The task is to find, among 12 crystals that contain magnesium, a crystal whose band gap is 2.65 eV within 0.20 eV. The calculations use HSEsol in VASP. They are done one candidate at a time. The geometries come from an earlier relaxation with r2SCAN.

The mean atomic mass is available for all candidates:

| candidate | mean atomic mass (u) |
|---|---|
| Mg2Ge (antifluorite) | 40 |
| Mg3Zr2O7 (Cmc2_1) | 31 |
| MgAg2SnS4 (I-42m) | 61 |
| MgSc2C2 (P-6m2) | 28 |
| MgCd7Si4 (P-43m) | 77 |
| MgCuSb (P6_3/mmc) | 70 |
| MgZn2CdO4 (Amm2) | 41 |
| Mg3ZnCl8 (P1) | 35 |
| MgZn2S3 (Imm2) | 42 |
| Mg3Cd3As4 (P-43m) | 71 |
| MgSnO2 (Imma) | 44 |
| Mg2AgSb (Heusler) | 70 |

We know something from earlier results. In crystals that contain magnesium, the band gap is mostly smaller when the mean atomic mass is higher. The search uses this.

Starting with Mg2AgSb, we obtain 0.00 eV.

Below the target, so we move to a lower mean atomic mass. MgSnO2 (44 u) yields 2.51 eV.

This crystal is the one sought. The search took two runs.